# Choosing the biaxial strain in the (001) plane that gives V2W2CN3 (Pmm2) its target mean nearest-neighbour distance

We seek the biaxial strain in the (001) plane at which V2W2CN3 (Pmm2) has a mean nearest-neighbour distance of 2.1340 Å (tolerance 0.0010 Å). The mean nearest-neighbour distance is calculated with optB88-vdW, using VASP 6.6.1. We may carry out runs at -1, 0, +1 and +2 % and at no intermediate or additional settings.

The first run, at 0 %, gives 2.1276 Å.

So far the result is too low, and stretching a crystal usually moves its atoms apart. This points to +1 %, where we obtain 2.1346 Å. This is within the tolerance of the target, so the search ends here.